### Matching a wanted transverse speed of sound within crystals that contain phosphorus

Here 10 crystals that contain phosphorus are checked one at a time for a transverse speed of sound of 3.30 km/s, to within 0.05 km/s, using MACE-MPA-0+D3(BJ) in MACE. The table below gives the mean atomic mass of each candidate, which is known beforehand.

```
candidate	structure	mean atomic mass (u)
BaNa2MgPNO8	P3	27
Al3PN2	Imm2	23
In4SbAs2P	P3m1	95
MgCdGe2P4	I-4	51
GaIn3P4	Amm2	67
Al2AsP	R3m	40
In3As2P	Cmc2_1	88
Ga4SbAsP2	P-42m	67
Al6SbAs2P3	Cm	44
Al2Ga6P7N	Pm	44
```

We can use a trend seen before in crystals that contain phosphorus: a higher mean atomic mass mostly comes with a lower transverse speed of sound. It points to the next candidate.

The first candidate is MgCdGe2P4. Its transverse speed of sound comes out at 2.45 km/s. The value falls short, so we pick BaNa2MgPNO8, with a lower mean atomic mass of 27 u. Its result is 3.26 km/s. That fits the target of 3.30 km/s. The crystal is found after two runs.